For La3Al3N2O6 (Cm) we seek the strain along [010] under uniaxial stress that brings its volume per atom to 14.814 Å³, allowing a tolerance of 0.020 Å³. The calculations are run with PBEsol in VASP. Only the settings -3, -1.5, 0, +1.5 and +3 % can be computed. Intermediate values are not available.

The first run, at -3 %, gives 14.702 Å³.

As the current value is too low and stretching a crystal usually gives it more volume, the search moves to 0 %. This gives 14.902 Å³.

Drawing a straight line through the two most recent results, we expect the target near -1.3 %. We therefore run at -1.5 %, the closest setting to hand, and obtain 14.805 Å³.

This lies within the tolerance, so we are finished after three runs.